The aim is to find, among 14 carbon-doped crystals that contain germanium, one whose substitution energy equals 1.51 eV within 0.05 eV. Candidates are calculated one at a time with MACE-MPA-0, using MACE 0.3.16. The change in volume per atom of each candidate is known from earlier calculations and is listed below.

\begin{tabular}{lrrr}
\hline
candidate & crystal structure & defect & change in volume (\%) \\
\hline
Si5Ge3 & Pm & C-doped, cell of 32 atoms & -3.68 \\
Hf3Ge3N8 & Imm2 & C-doped, cell of 28 atoms & 0.94 \\
GePb & zinc blende & C-doped, cell of 32 atoms & -3.45 \\
Zr3Ge3N8 & R-3m & C-doped, cell of 28 atoms & 1.07 \\
Ge3N4 & I-43d & C-doped, cell of 28 atoms & 0.58 \\
Si9Ge3N16 & P1 & C-doped, cell of 28 atoms & 1.11 \\
Si2GeN4 & Imma & C-doped, cell of 28 atoms & 0.99 \\
Ge2SiN4 & I-42d & C-doped, cell of 28 atoms & 0.70 \\
SiGe & R-3m & C-doped, −1\% biaxial strain in the (0001) plane, cell of 28 atoms & -2.42 \\
Si5Ge2 & Imm2 & C-doped, cell of 28 atoms & -4.32 \\
Ge3Sn3N8 & P-6 & C-doped, cell of 28 atoms & 0.52 \\
Mg2SiGeN4 & P2\_1 & C-doped, cell of 32 atoms & 0.72 \\
Zn4Si3GeN8 & P1 & C-doped, cell of 32 atoms & 0.63 \\
SiGe5N8 & Cc & C-doped, cell of 28 atoms & 0.51 \\
\hline
\end{tabular}

The choice of candidates follows a trend from earlier results for carbon-doped crystals that contain germanium: a larger change in volume per atom mostly comes with a higher substitution energy. As the first candidate, C-doped Si9Ge3N16 has a substitution energy of 2.70 eV. Since the result exceeds the target, the next candidate has a smaller change in volume per atom. This is C-doped Si5Ge3 (-3.68 %), which gives 1.70 eV. The value is too high. We therefore turn to C-doped Si5Ge2, whose change in volume per atom is smaller at -4.32 %, and obtain 1.51 eV. The search is thus complete after three runs, with this crystal as the result.